For 11 crystals of space group I4/mmm, the formation energy is computed candidate by candidate with vdW-DF-C09 in SIESTA until one reaches −2.331 eV/atom within 0.100 eV/atom.

Previously calculated mean nearest-neighbour distances for all candidates are as follows.

```
candidate	mean nearest-neighbour distance (Å)
Sn5Te4S	3.054
LaNi2Ge2	2.547
PdAs2	2.717
LaCo2Ge2	2.511
Sr2SiO4	2.030
Ba2Sc2CuO6	2.055
LaCo2P2	2.390
WAs2	2.683
TaAs2	2.774
MgCu2	2.544
K2AgF4	2.266
```

Previous results for crystals of space group I4/mmm establish a tendency for the formation energy to be higher where the mean nearest-neighbour distance is larger. The search makes use of this. The first calculation, for PdAs2, yields −0.052 eV/atom. Since the result is too high, the next candidate has a smaller mean nearest-neighbour distance. Sr2SiO4, with 2.030 Å, gives −3.172 eV/atom. A straight line through the last two results places the target at a mean nearest-neighbour distance of about 2.215 Å. The closest remaining candidate is K2AgF4 (2.266 Å), which gives −2.377 eV/atom. This crystal is therefore identified as the one sought, and no further candidates are examined.